Finding a crystal of a chosen maximum zone-centre phonon frequency without LO shift among crystals of space group C2/m

A search is made among 9 crystals of space group C2/m for a maximum zone-centre phonon frequency without LO shift of 443.9 cm⁻¹, within 20.0 cm⁻¹. One candidate at a time is calculated, with MACE-MPA-0 in MACE 0.3.16. The candidates and their mean nearest-neighbour distance, taken from earlier calculations:

| candidate | mean nearest-neighbour distance (Å) |
|---|---|
| LuAlS3 | 2.4381 |
| SrEuGa8 | 2.7351 |
| HfTaNb2C4 | 2.2497 |
| NiCu4 | 2.5310 |
| Y2Sc3N5 | 2.2880 |
| TaAsO | 2.1271 |
| ZrHf5C6 | 2.3228 |
| CoRu | 2.5373 |
| Sr2LaTaN4 | 2.3110 |

Among crystals of space group C2/m, a larger mean nearest-neighbour distance has mostly gone with a lower maximum zone-centre phonon frequency without LO shift in earlier results. The choice is guided by this.

1. For NiCu4, taken first, the maximum zone-centre phonon frequency without LO shift is 231.6 cm⁻¹.
2. To bring the result up, Sr2LaTaN4 is calculated next, with a smaller mean nearest-neighbour distance of 2.3110 Å. It gives 562.7 cm⁻¹.
3. A linear estimate from the last two results places the target near a mean nearest-neighbour distance of 2.3899 Å. The closest remaining candidate, LuAlS3 at 2.4381 Å, gives 437.4 cm⁻¹.

This crystal is the one sought, and the search ends.